The question here is at which biaxial strain in the (111) plane the in-plane stress of W (bcc) reaches 5.2 GPa, within 1.0 GPa. It is answered with PBEsol calculations in the unnamed code. For this question the available runs cover -2, -1, +1 and +2 % only.

The opening run is made at -1 % and comes out at -5.6 GPa.

Given that more stretching needs more tensile stress, a result that is too low calls for a move toward +1 %. The run there gives 5.4 GPa.

The result lies within the allowed deviation from the target, so the search ends after two runs.